# Crystals that contain mercury: picking a crystal by its transverse speed of sound

Find one of 10 crystals that contain mercury whose transverse speed of sound is 2.29 km/s, within 0.04 km/s. You compute the candidates one after another using LDA in Quantum ESPRESSO 7.5.

We start from known values. The next table gives the mean nearest-neighbour distance of each candidate from earlier work.

| candidate | structure | mean nearest-neighbour distance (Å) |
|---|---|---|
| MgHgS2 | R3m | 2.448 |
| ZnCd2HgTe4 | P-4m2 | 2.721 |
| HgS | wurtzite | 2.517 |
| Cu2HgSiS4 | I-42m | 2.215 |
| Hg2SeS | P3m1 | 2.548 |
| AlGaHgS4 | I-4 | 2.292 |
| HgSe | zinc blende | 2.629 |
| ZnCd2HgS4 | P-4m2 | 2.430 |
| HgTe | wurtzite | 2.794 |
| HgTe | rock salt | 2.974 |

Earlier results for crystals that contain mercury show that a larger mean nearest-neighbour distance mostly goes with a lower transverse speed of sound. We use this to choose the next candidate.

First you compute ZnCd2HgTe4 and get 1.60 km/s. Too low, so you choose AlGaHgS4, whose mean nearest-neighbour distance is smaller at 2.292 Å. The calculation gives 2.27 km/s. That matches the target of 2.29 km/s, and the search ends after two runs.